**Finding the pressure that gives MgPbS2 (R3m) the right minimum direct gap**

This search looks for the pressure that brings the minimum direct gap of MgPbS2 (R3m) to 1.629 eV, to within 0.007 eV, using rev-vdW-DF2 in VASP 6.6.1. Because runs can only be performed at 0, 1.5, 3 and 6 GPa, the question comes down to choosing among these settings.

At 0 GPa, the opening run comes out at 1.667 eV. The search began at the edge of the range, where the result turned out too high. That narrowed the options to settings on one side only, and the following run, with 3 GPa, gives 1.597 eV.

A straight line through the last two runs reaches the target at about 1.6 GPa. The nearest available setting is 1.5 GPa, which gives 1.633 eV. That is within the tolerance, so the search ends there, after three runs.